Which of 10 crystals of four elements has an effective electron mass of 0.29 mₑ, to within 0.01 mₑ? We calculate the effective electron mass for one candidate at a time, using PBE in Quantum ESPRESSO.

From earlier calculations we already know the minimum direct gap of each candidate:

```
candidate           minimum direct gap (eV)
TaNbAg2O6 (P4/m)                        1.4
ZrSi2GeO8 (P2/m)                        1.5
LaTaPb2O6 (Pmm2)                        2.1
Mg2ZrSnO6 (P4/mmm)                      1.0
CsInSO (Pmm2)                           0.5
LiScAg2Cl6 (Fm-3m)                      1.7
ZrHfGe2O8 (C2/m)                        1.4
BaAlSiH (P3m1)                          1.2
NbPbAsO6 (P312)                         1.3
CaSc2HfO6 (P4/mmm)                      1.8
```

A helpful pattern from earlier results on crystals of four elements is that a larger minimum direct gap usually comes with a larger effective electron mass. We follow it when choosing.

The first candidate is ZrHfGe2O8. Its effective electron mass comes out as 0.34 mₑ.

We are above the target, so we go to NbPbAsO6, whose minimum direct gap is smaller at 1.3 eV. This gives 0.62 mₑ.

Against the rule of thumb, NbPbAsO6 takes us further from the target. This shows that minimum direct gap is not the only thing that matters, but we continue. Since the value is too high, we look for a smaller minimum direct gap. Mg2ZrSnO6 has 1.0 eV, and its result is 0.25 mₑ.

Since the value is too low, we look for a larger minimum direct gap. BaAlSiH has 1.2 eV, and its result is 0.29 mₑ.

This lies within the tolerance, so we have found our crystal after four runs.